### Sr2ZrTiO6 (P4/mmm): matching a target mean nearest-neighbour distance by varying the pressure

We searched for the pressure that gave Sr2ZrTiO6 (P4/mmm) a mean nearest-neighbour distance of 2.075 Å, within 0.002 Å. The calculations used LDA in SIESTA. The available settings were 0, 5, 10 and 15 GPa. No others could be used.

We started at 10 GPa. The result was 2.090 Å. The current value was too high. The next step followed from the fact that pressure usually brings the atoms closer together. We chose 15 GPa. It gave 2.075 Å. The target was 2.075 Å, and this result fell within the tolerance. The search ended.